At which biaxial strain in the (001) plane does the mean nearest-neighbour distance of SrCaTi2O6 (Cmmm) come to 2.075 Å, within 0.002 Å? This was determined from SevenNet-l3i5 calculations in SevenNet 0.13.0. Only the settings -2, -1, 0, +1 and +2 % are accessible in the present set of runs.

A first calculation at +1 % results in 2.092 Å.

At this stage the result was too high. It is known that stretching a crystal usually moves its atoms apart, so -1 % was chosen next, giving 2.075 Å.

After two runs, the setting -1 % gives 2.075 Å, which meets the target of 2.075 Å.